**Volume per atom of Zr2TiPb3O9 (Amm2) and the biaxial strain in the (100) plane required for a given value**

The volume per atom of Zr2TiPb3O9 (Amm2) is to be brought to 13.43 Å³, within 0.04 Å³, by adjusting the biaxial strain in the (100) plane. Each run is an r2SCAN calculation in the unnamed code. Only the settings -4.5, -3, -1.5 and 0 % may be used for the runs.

The search begins at 0 %, which gives 13.95 Å³. The search has so far produced a value that is too high. Because stretching a crystal usually gives it more volume, it proceeds to −1.5 %, where the result is 13.70 Å³. The straight line through the two most recent results meets the target at about −3.1 %. The nearest possible setting is −3 %, and it gives 13.45 Å³. That result lies within the tolerance, and the search is complete.